I want to find which of the 12 crystals that contain strontium reaches a maximum zone-centre phonon frequency without LO shift of 481 cm⁻¹, within 10 cm⁻¹. To answer this I calculate one candidate at a time with PBEsol in GPAW. The candidates and their bulk moduli, taken from earlier calculations, are listed below.

| candidate | structure | bulk modulus (GPa) |
|---|---|---|
| SrAl2 | cubic Laves | 52 |
| K5Sr2Bi3 | I4/mmm | 15 |
| SrMgS2 | P4/mmm | 61 |
| SrLi2Ga2 | I4/mmm | 32 |
| CsSrCl3 | Cmcm | 19 |
| SrCa3O4 | C2/m | 110 |
| SrMgO2 | P4/mmm | 112 |
| SrTl | CsCl type | 30 |
| CsSr2AsCl2 | P-6m2 | 26 |
| BaSrZnAs2 | P3m1 | 39 |
| SrLi3GaTe4 | P-43m | 32 |
| Ba2SrSO6 | Fm-3m | 125 |

Earlier results for crystals that contain strontium show that those with a higher bulk modulus mostly have a higher maximum zone-centre phonon frequency without LO shift. I used this to guide the choice.

1. The first calculation, for SrAl2, gives a maximum zone-centre phonon frequency without LO shift of 306 cm⁻¹.
2. The value lies below the target, which points to a higher bulk modulus. The next candidate is SrCa3O4, with 110 GPa, and it yields 467 cm⁻¹.
3. A linear estimate from the last two results points to a bulk modulus near 115 GPa. The closest remaining crystal is SrMgO2, at 112 GPa, which gives 480 cm⁻¹.

That is within tolerance of the target, so this is the crystal the search was for.